The volume per atom of NbCrSiC (R3m) as a function of biaxial strain in the (0001) plane

To pin down the biaxial strain in the (0001) plane at which NbCrSiC (R3m) had a volume per atom of 12.89 Å³, within 0.02 Å³, a series of PET-OMat-S runs was made in UPET. Only a fixed set of settings was available for the simulations: -2, -1, 0, +1 and +2 %.

The initial run was made at 0 % and gave 12.66 Å³.

The value so far was too low. Since stretching a crystal usually gives it more volume, the next run used +2 %, which gave 12.89 Å³. That was close enough to 12.89 Å³, and the search ended after two runs.